Which of 15 crystals that contain lead has a volume per atom of 15.43 Å³, within 0.80 Å³? The volume per atom is calculated with MACE-MPA-0 in MACE 0.3.16 for one candidate at a time. For all candidates, the mean atomic mass is already available, as listed below.

```
candidate,mean atomic mass (u)
Cd3PbS4 (R3m),84
SnPbTeS (Pmm2),121
BaCa2PbBiSbS (I4mm),112
Zr2ZnPbO6 (P4/mmm),55
HgPb2Te3 (Immm),166
TaFePb2O6 (C2/m),75
MgSnPb2Te4 (P2/m),133
ZrNbPb2O6 (P4/m),69
ZnSnPb4Te6 (P-3m1),148
Si2Ge3Pb (P3m1),80
Sr2NbPbO6 (I4/m),57
TaSnPb2O6 (Fm-3m),81
ZrHfNbPb3O9 (P3m1),75
ZrPb2O6 (C222),67
GeSn3Pb4 (Cm),157
```

Within crystals that contain lead, earlier results link a higher mean atomic mass to a larger volume per atom in most cases. The candidates are chosen accordingly.

First, SnPbTeS is calculated, giving a volume per atom of 31.78 Å³.

Too high a value calls for a lower mean atomic mass, so Sr2NbPbO6 (57 u) follows. It gives 15.29 Å³.

This crystal fulfils the condition, which concludes the search.